Among 11 crystals that contain scandium, the aim was to find one with a band gap of 1.468 eV within 0.200 eV. The band gap was calculated for one candidate at a time with PBE in VASP.

Previously calculated values of the formation energy for the candidates are summarised below.

```
candidate,formation energy (eV/atom)
ScZn2Al2InO8 (Pm),-2.38
YSc6InN8 (Pmm2),-1.57
NaScAg2As2 (P-62m),-0.53
ScIn3N4 (Pm),-0.34
YScB2O6 (R-3),-3.08
ScAl3O6 (Cm),-3.04
ScAl5N6 (R32),-1.34
LaScTiSnO6 (F-43m),-2.82
LiScC2 (P4/nmm),-0.35
ScZnAlPd (F-43m),-0.65
Na3Sc3Ag6AsP5 (P3),-0.55
```

The choice was guided by earlier results for crystals that contain scandium, in which a higher formation energy mostly went with a smaller band gap. The search began with ScAl3O6, which gave 4.314 eV. As the last result was too high, the search moved to a higher formation energy and took ScAl5N6 (−1.34 eV/atom), giving 2.759 eV. The value was above the target. A crystal with a higher formation energy, Na3Sc3Ag6AsP5 at −0.55 eV/atom, was calculated next and yielded 0.000 eV. A linear estimate from the two most recent results put the target near a formation energy of −0.97 eV/atom. The closest remaining candidate was ScZnAlPd, with −0.65 eV/atom, which yielded 0.000 eV. No further candidate was calculated. Taken together, the results and the search rule indicated formation energy between −1.34 eV/atom and −0.65 eV/atom for the wanted crystal, yet no untried candidate had a value there. Of all the results, that of ScAl5N6 came closest, with 2.759 eV.